Among 10 films with (001) faces, the aim is an electron affinity of 2.3 eV (tolerance 0.1 eV). Candidates are calculated one by one using HSE06@PBE in GPAW. Prior relaxation of the structures used PBE.

For each candidate, the band gap is known from earlier calculations and is listed below.

| candidate | crystal structure | film | band gap (eV) |
|---|---|---|---|
| BaAg2SnS4(001) | I222 | 8.3 Å | 2.301 |
| K2Au2GeSe4(001) | Fddd | 11.8 Å | 2.334 |
| CsAlBr4(001) | Pnma | 10.3 Å | 5.508 |
| MgO(001) | Pm-3n | 9.4 Å | 2.067 |
| HfO2(001) | P2_1/c | 7.9 Å | 6.115 |
| SrLiSbS3(001) | P2_1/c | 12.1 Å | 2.547 |
| NaSb(001) | P2_1/c | 16.7 Å | 1.155 |
| Ba2SnO4(001) | I4/mmm | 13.4 Å | 3.748 |
| BiSeCl(001) | Pnma | 11.7 Å | 2.347 |
| ZnS2(001) | Pa-3 | 12.0 Å | 2.476 |

Earlier results for films with (001) faces show that a larger band gap mostly goes with a smaller electron affinity, which guides the choice of candidates.

First, BiSeCl(001) is calculated, yielding 4.2 eV.

This is too high, so a crystal with a larger band gap follows: HfO2(001), with 6.115 eV. It gives 2.3 eV.

After two runs, this crystal is identified as the one sought.